**Solving for biaxial strain in its plane: the film height of TlI (single layer)**

At which biaxial strain in its plane does the film height of TlI (single layer) reach 3.401 Å, within 0.005 Å? SCAN calculations in VASP answer this. Runs are possible at 0, +1.5, +3 and +4.5 %, and at no other setting.

The first run, at +3 %, gives 3.372 Å. The value is too low. A single run cannot show the direction, so a second run at 0 % follows and gives 3.430 Å. The linear estimate from the last two runs points to about +1.5 %. We run at +1.5 %, the closest available setting, and obtain 3.403 Å. The result meets the target 3.401 Å within the tolerance, and we stop here after three runs.